Calculations with PBEsol+D3 in SIESTA 5.4.2 were used to find the biaxial strain in the (100) plane at which the mean nearest-neighbour distance of NaLiMg2F6 (Amm2) is 2.025 Å, within 0.001 Å. There are no runs outside -2, -1, 0, +1 and +2 %, so intermediate settings cannot be checked.

Starting at 0 % gives 2.021 Å.

The last value is too low, and stretching a crystal usually moves its atoms apart. The next setting is therefore +2 %, with a result of 2.029 Å.

Fitting a line through the last two results puts the target near +1.0 %. I ran the nearest setting, +1 %: 2.025 Å.

This meets the target within the tolerance. Total: three runs.